We look for the strain along [0001] under uniaxial stress that brings the density of Si7PbC8 (P3m1) to 4.550 g/cm³ within 0.004 g/cm³, using MACE-MPA-0 in MACE 0.3.16. The set of possible settings consists of -3, -2, -1 and 0 % and nothing in between.

At 0 %, the first calculation yields 4.521 g/cm³.

We know that stretching a crystal usually lowers its density. With the current value too low, this points to −1 %, which yields 4.549 g/cm³. This matches the target 4.550 g/cm³ within the tolerance, so no further run is needed. The search uses two runs.